Screening crystals that contain copper for a target Debye temperature

Among 11 crystals that contain copper, the aim is to find a crystal with a Debye temperature of 425.3 K, within 9.0 K. Each candidate is calculated in turn, using PET-OMat-S in UPET 0.3.1.

The following table gives the volume per atom of the candidates, taken from calculations made earlier.

| candidate | structure | volume per atom (Å³) |
|---|---|---|
| GaCdCuS3 | Cm | 21.26 |
| MnCuTe2 | P4/mmm | 22.11 |
| GaCu2AgSe4 | I-42m | 23.01 |
| LiMn2CuO4 | P-1 | 12.09 |
| InTlCu2Se2S2 | P-4 | 24.09 |
| In3NiCu | P3m1 | 18.94 |
| NiCu2Ru | Cm | 12.18 |
| Co5Cu3 | P-6m2 | 11.20 |
| TiAlCu | P3m1 | 14.90 |
| LaCu2Si | R-3m | 18.58 |
| NiCu3Pt | P3m1 | 13.73 |

In earlier results for crystals that contain copper, crystals whose volume per atom is larger mostly have a Debye temperature that is lower, which serves as a guide for the selection. The first candidate is LaCu2Si, whose Debye temperature comes out as 297.6 K. With the last result too low, Co5Cu3 is chosen next for its smaller volume per atom of 11.20 Å³. Its calculation gives 423.3 K. With this value the crystal meets the requirement, and no further candidates need to be calculated.